The density of states near the Fermi level of crystals of space group P-6m2 that contain nitrogen and the choice of a crystal

We now seek, among 9 crystals of space group P-6m2 that contain nitrogen, a crystal with a density of states near the Fermi level of 0.084 states/eV per atom, allowing 0.020 states/eV per atom. The density of states near the Fermi level is obtained with LDA in Quantum ESPRESSO for one candidate after another. Before these calculations were made, the structures were relaxed with rev-vdW-DF2, a different method. What we know in advance is the mean atomic mass of each candidate, shown in the table below.

```
candidate  mean atomic mass (u)
B3SbN4                     26.3
VMnBr2N2                   49.0
InBPN                      42.7
GaBPN                      31.4
HgSiPN                     68.4
HgSnPN                     91.1
InB3N4                     25.4
Ag4NCl                     80.2
BSbN2                      40.1
```

The choice is guided by what earlier results show for crystals of space group P-6m2 that contain nitrogen: a higher mean atomic mass usually comes with a higher density of states near the Fermi level. We begin with GaBPN and obtain 0.246 states/eV per atom. The result lies above the target. We therefore turn to a crystal with a lower mean atomic mass, namely InB3N4 (25.4 u), and obtain 0.080 states/eV per atom. Since the result is within the tolerance, the search has found its crystal.